What biaxial strain in its plane gives TiSn2S6 (single layer) the mean nearest-neighbour distance we are after

You wanted to know what biaxial strain in its plane brings the mean nearest-neighbour distance of TiSn2S6 (single layer) to 2.4819 Å, give or take 0.0010 Å. I ran LDA calculations in VASP to find out. Bear in mind that the only settings available for runs are -1.5, -0.75, 0, +0.75 and +1.5 %.

I started at 0 %, which gave 2.4764 Å.

Because stretching a crystal usually moves its atoms apart, a value that is too low tells you which side of the range to search. I therefore went to +0.75 % and got 2.4819 Å. That falls within the tolerance, so no further runs were needed.